**Finding a given band gap among crystals of space group P-4m2**

Among 10 crystals of space group P-4m2, the aim is one with a band gap of 3.444 eV, within 0.100 eV. Candidates are calculated one after another with rSCAN in GPAW. Previous calculations provide the volume per atom for all candidates, as follows:

```
candidate  volume per atom (Å³)
B2SbP                    14.562
GaAlSb2                  29.053
TaAlO4                    9.805
GaAlN2                   11.042
In2SbAs                  31.724
Ga2SbAs                  25.773
Hg2SeS                   27.942
TlCuS2                   22.212
GaAlAs2                  22.904
GaAlP2                   20.518
```

The choice of candidates rests on earlier results for crystals of space group P-4m2: those with a larger volume per atom mostly have a smaller band gap.

1. GaAlSb2 comes first. The calculation gives 0.749 eV.
2. The result is below the target, so I took B2SbP, with a smaller volume per atom of 14.562 Å³. It gives 0.714 eV.
3. Against the rule of thumb, B2SbP moved the value away from the target. The volume per atom evidently does not decide alone. I continued from there. Since the value is too low, the next choice is TaAlO4, whose volume per atom is smaller at 9.805 Å³. The result is 3.513 eV.

This is the crystal I was looking for, so the search ends here.